Among 10 crystals that contain oxygen, I looked for one with a maximum instantaneous d-shell moment of 1.061 μB (within 0.030 μB), calculating the candidates one after another with PBEsol+DMFT in w2dynamics. Before these calculations, all structures had been relaxed with r2SCAN. The calculations assume a paramagnet at 600 K. The candidates and their maximum lasting d-shell moments, as obtained in earlier calculations, are as follows:

| candidate | structure | max. lasting moment of a d shell (μB) |
|---|---|---|
| BaSrRu2O6 | Imm2 | 1.2 |
| Y5Mo2O12 | C2/m | 0.3 |
| BaSrZrNbO6 | F-43m | 0.3 |
| CaCuO2 | P4/mmm | 0.2 |
| NiO | P4_2/mmc | 1.8 |
| La4Ni3O8 | I4/mmm | 0.5 |
| BaYFe2O5 | P4/mmm | 4.1 |
| TaNbGa2O8 | P2 | 0.1 |
| Ti3VO8 | Immm | 1.0 |
| NiCuO2 | I4_122 | 1.8 |

Earlier results for crystals that contain oxygen show that those with a larger maximum lasting d-shell moment mostly have a larger maximum instantaneous d-shell moment, which helps guide the choice of the next candidate.

The first candidate is BaSrRu2O6, and its maximum instantaneous d-shell moment comes out at 1.827 μB.

The result is too high, so a crystal whose maximum lasting d-shell moment is smaller comes next. That is CaCuO2 (0.2 μB), which gives 0.789 μB.

The last two results, joined by a straight line, suggest a maximum lasting d-shell moment of about 0.5 μB. That makes La4Ni3O8 the next choice, with 0.5 μB, and it returns 1.055 μB.

Since this meets the target value 1.061 μB, the search is finished.